To find which of 10 crystals that contain barium reaches a minimum direct gap of 3.51 eV within 0.06 eV, the candidates are calculated in turn with B3LYP in PySCF. Before these calculations, the structures had been relaxed with a different method, PBEsol. The mean atomic mass of each candidate is already known and is listed below.

```
candidate,structure,mean atomic mass (u)
BaS,rock salt,84.7
BaAlGeH,P3m1,59.5
Ba3SnS4,Pm-3m,82.4
K3BaSe2I,P4/mmm,77.1
Ba3GeS4,Pm-3m,76.6
Ba3PbS4,Pm-3m,93.4
BaHfS3,P4mm,82.4
BaSe,rock salt,108.2
K3BaSe2Cl,P4/mmm,64.0
BaHfS3,cubic perovskite,82.4
```

Earlier results for crystals that contain barium show that those with a higher mean atomic mass mostly have a larger minimum direct gap. The next candidate is chosen with this in mind.

The first calculation is for K3BaSe2I. Its minimum direct gap comes out as 2.05 eV. The last result falls short of the target, so Ba3PbS4 is calculated next, with a higher mean atomic mass of 93.4 u. It gives 2.84 eV. The last two results, joined by a straight line, meet the target at a mean atomic mass of about 107.2 u. Of the remaining crystals, BaSe (108.2 u) is closest. It gives 3.50 eV. This crystal is the one that was looked for, so the search ends here.